We look for the pressure that gives LiAl (Fd-3m) a density of 2.12 g/cm³, within 0.03 g/cm³. Each run is an RPBE calculation in VASP. The available settings are 0, 5, 10, 15 and 20 GPa. No other values can be used.

The search starts at 0 GPa, with a result of 1.71 g/cm³. The value so far is too low. Since pressure raises the density, we move to 10 GPa. It gives 2.00 g/cm³.

A straight line through the last two runs reaches the target at about 14.1 GPa. The nearest available setting is 15 GPa. It gives 2.12 g/cm³. This lies within the tolerance. The search took three runs.